### Choice of pressure for a target lattice parameter a of NbSiC2 (P6_3mc)

Runs with optB88-vdW in SIESTA determine at which pressure the lattice parameter a of NbSiC2 (P6_3mc) comes to 3.2074 Å, within 0.0050 Å. Calculations are available only at 0, 5, 10 and 20 GPa.

We start at 0 GPa and obtain 3.2373 Å. As the value is too high and pressure usually shortens the lattice parameters, the next run uses 5 GPa. The result is 3.2097 Å. This is within tolerance of the target, 3.2074 Å, and the search ends after two runs.